# Biaxial strain in the (010) plane and the density of Ti4CN3 (C2/m)

The task is to find the biaxial strain in the (010) plane that brings the density of Ti4CN3 (C2/m) to 5.29 g/cm³. A deviation of up to 0.02 g/cm³ is accepted. We use MACE-MPA-0 in MACE 0.3.16. Only the settings -2, -1, 0, +1 and +2 % are available for runs.

We start at -2 %. The result is 5.44 g/cm³. The value so far is too high. It is known that stretching a crystal usually lowers its density. The next run therefore used -1 % and gave 5.36 g/cm³.

The last two runs define a straight line. It meets the target near -0.1 %. The nearest setting we can use is 0 %, which gives 5.29 g/cm³. This is within the tolerance, and the search ends.

All runs described above are listed here in order.

| strain (%) | density (g/cm³) |
|---|---|
| -2 | 5.44 |
| -1 | 5.36 |
| 0 | 5.29 |